The aim here is to find, among 14 crystals that contain yttrium, one with a transverse speed of sound of 3.29 km/s to within 0.09 km/s. Each candidate is calculated in turn using MACE-MPA-0 in MACE.

Each candidate's mean atomic mass is known in advance, as the following table shows.

```
candidate,structure,mean atomic mass (u)
YPbPS,P4/mmm,89.78
YTaNbInO8,P2,50.46
Y5In3O12,P1,49.05
YGaO3,C2/m,41.33
YGaN2,P3m1,46.66
Y2ScIn2N5,Immm,52.24
YScAl2N4,Pm,30.48
Y3As2P,Immm,74.59
YCoIr4,Cmmm,152.79
YSc4N5,I4/m,33.88
Y2ScAlN4,R3m,38.22
YNbMn2O6,Cc,38.77
Y2ScAlO6,R-3,34.57
LuYSi2O7,C2/c,39.28
```

For crystals that contain yttrium, a higher mean atomic mass has mostly gone along with a lower transverse speed of sound in earlier results. That trend guides which candidate to try. Starting with LuYSi2O7, the calculation gives 3.57 km/s. The last result is too high, which points to a crystal with a higher mean atomic mass. For Y5In3O12, with 49.05 u, we get 3.09 km/s. A linear estimate from the last two results points to a mean atomic mass near 44.98 u. The nearest remaining candidate is YGaN2, at 46.66 u, which yields 2.64 km/s. Against the rule of thumb, the result for YGaN2 moved away from the target, so the mean atomic mass is clearly not all that counts. The search continues. Since the result is below the target, the next candidate should have a lower mean atomic mass. We pick YGaO3 (41.33 u), which gives 3.27 km/s. This crystal fits the target of 3.29 km/s, which ends the search.